For Ag2Mo5 (Fmmm), we look for the biaxial strain in the (001) plane that gives a mean nearest-neighbour distance of 2.644 Å (within 0.003 Å). Calculations with r2SCAN in VASP 6.6.1 will tell us. Keep in mind that we cannot pick any setting we like. Runs exist for -2.25, -1.5, -0.75 and 0 % and nothing else.

Our starting point is −2.25 %. There the value is 2.626 Å. Physics tells us that stretching a crystal usually moves its atoms apart. The value is too low, so we step to −0.75 %. The result is 2.666 Å. A linear estimate gives about −1.57 %. We pick −1.5 %, the closest available setting. The run gives 2.646 Å. This is within the tolerance, and the search ends. In total we made three runs.

Here is the full list of runs. The order is the order of calculation.

| strain (%) | mean nearest-neighbour distance (Å) |
|---|---|
| −2.25 | 2.626 |
| −0.75 | 2.666 |
| −1.5 | 2.646 |